Goal: a mean nearest-neighbour distance of 2.3240 Å for Si (R-3), within 0.0030 Å, set by pressure. All runs are LDA calculations in ABINIT. Runs are possible only at 0, 2.5, 5 and 7.5 GPa.

Run 1 is at 0 GPa: 2.3433 Å. The current value is too high, and pressure usually brings the atoms closer together. The search therefore moves to 2.5 GPa. The result there is 2.3241 Å. The target is met within the tolerance, which ends the search.